# Picking a crystal from the crystals of space group P4/nmm by its maximum zone-centre phonon frequency without LO shift

Question for this entry: which of the 11 crystals of space group P4/nmm reaches a maximum zone-centre phonon frequency without LO shift of 397 cm⁻¹ (within 30 cm⁻¹)? Each candidate gets its own PBEsol calculation in VASP.

Candidates with their mean atomic mass, known in advance:

```
candidate    mean atomic mass (u)
PtRh                       149.00
MgAlSi                      26.46
ZrTiSi                      55.73
KZnSb                       75.41
NbNO5                       26.70
NaAgO                       48.95
KMgSb                       61.72
ZrSiS                       50.46
LiCdBi                     109.44
Na2InH4ClO4                 22.02
LaClO                       63.45
```

Among crystals of space group P4/nmm, a higher mean atomic mass has mostly gone with a lower maximum zone-centre phonon frequency without LO shift in earlier results, so I let that guide the choice. For ZrTiSi, the first candidate, the result is 357 cm⁻¹. That falls short, so I went to a lower mean atomic mass with ZrSiS (50.46 u): 363 cm⁻¹. Below target. Next candidate: NaAgO, mean atomic mass 48.95 u, which is lower. It gives 378 cm⁻¹. Close enough to 397 cm⁻¹. This is the one.